**Selecting one of the films that contain tellurium by its ionisation energy**

The search covers 15 films that contain tellurium. The goal is an ionisation energy of 4.84 eV, within 0.05 eV. Each candidate is calculated in turn with PBEsol in GPAW.

Earlier calculations give the band gap for each candidate. They are listed below.

```
candidate          crystal structure                    film  band gap (eV)
Bi3SbTe3Se3(010)                  Cm                   8.5 Å          0.745
Ge2TeS(010)                       Cm                  10.0 Å          0.538
Bi3SbTe4Se2(010)                  Cm                   4.3 Å          1.345
RbHfAgTe3(010)                P2_1/m                  12.5 Å          0.951
GaAgTeSe(11-20)                 P3m1                   3.8 Å          1.723
MgCdTeS(11-20)                     –  8 Å, Te at the surface          1.335
SnPbTeSe(11-20)                  R3m                   8.8 Å          0.707
LiAuTe4(010)                    P2/c                  13.1 Å          0.482
Sn2PbTe2Se(11-20)               P3m1                   6.6 Å          0.333
AlInTeC(11-20)                   R3m                   7.7 Å          0.964
Mg2Zn3Te5(100)                  Imm2                   8.8 Å          2.095
Zn4Te2SeS(11-20)                P3m1                  10.2 Å          1.696
BaTe3(100)                   P-42_1m                   7.9 Å          1.047
SnTe2(001)                      Pa-3                   7.5 Å          0.541
ZnGa2TeS3(101)                     –  9 Å, Te at the surface          1.468
```

Earlier results for films that contain tellurium show that a larger band gap mostly goes with a higher ionisation energy. This guides the choice among the candidates.

Sn2PbTe2Se(11-20) goes first and gives 4.45 eV.

This is below the target. A candidate with a larger band gap is needed, and Bi3SbTe3Se3(010) (0.745 eV) is chosen. It gives 4.86 eV.

This is the crystal sought. The search took two runs.